# Target volume per atom in crystals of three elements

Among 10 crystals of three elements, one with a volume per atom of 13.6 Å³, within 0.7 Å³, is sought. The volume per atom is obtained with PBE in VASP 6.6.1, one candidate per run.

The following table gives the known mean atomic mass of each candidate.

| candidate | structure | mean atomic mass (u) |
|---|---|---|
| ZrPd3Ge2 | P6/mmm | 92.6 |
| Mg2ZnO3 | P-4m2 | 27.0 |
| RhPbCl3 | cubic perovskite | 83.3 |
| Ge2SnN2 | P-3m1 | 58.4 |
| ScSb3S | Pm-3m | 88.5 |
| AgPbCl4 | P4/mmm | 76.1 |
| Zr2PbH6 | Fm-3m | 44.0 |
| K3HF4 | Pmmm | 24.3 |
| ZrReF | P-6m2 | 98.8 |
| In2CdO4 | spinel | 58.0 |

Earlier results for crystals of three elements show that those with a higher mean atomic mass mostly have a larger volume per atom. This guides the choice of the next candidate.

The first calculation, for Ge2SnN2, yields a volume per atom of 15.4 Å³. The result is too high, so the next candidate has a lower mean atomic mass: In2CdO4, at 58.0 u. It gives 14.5 Å³. To bring the value down, Zr2PbH6 is calculated next, with a lower mean atomic mass of 44.0 u. It yields 13.6 Å³. This crystal meets the target, which ends the search.